## A screen of crystals of three elements by maximum zone-centre phonon frequency without LO shift

The target is a maximum zone-centre phonon frequency without LO shift of 304 cm⁻¹, within 20 cm⁻¹. There are 10 crystals of three elements to choose from. Candidates are calculated one by one, using PET-MAD-S 1.6 in UPET. Each candidate's mean nearest-neighbour distance comes from an earlier calculation. The table gathers these values.

```
candidate  structure  mean nearest-neighbour distance (Å)
Ca2SbF          R-3m                                 2.92
Rb2CaH4       I4/mmm                                 2.45
SnPbAs2        P-6m2                                 2.82
Y4N3F3            C2                                 2.26
HfTiIr4        F-43m                                 2.73
PdPtSi2       Pmn2_1                                 2.43
MgPb2S3        P-3m1                                 2.85
Cu3AuSn4        Pmma                                 2.65
BeCdF4          Cmmm                                 1.81
W3Mo2Si10       Fmmm                                 2.58
```

Earlier results for crystals of three elements show a trend. Those with a larger mean nearest-neighbour distance mostly have a lower maximum zone-centre phonon frequency without LO shift. This guides the choice.

The search begins with W3Mo2Si10. The maximum zone-centre phonon frequency without LO shift is 443 cm⁻¹.

The result is above the target. A crystal with a larger mean nearest-neighbour distance is needed. HfTiIr4 has a mean nearest-neighbour distance of 2.73 Å, and it gives 294 cm⁻¹.

The search ends here. This crystal is the one sought.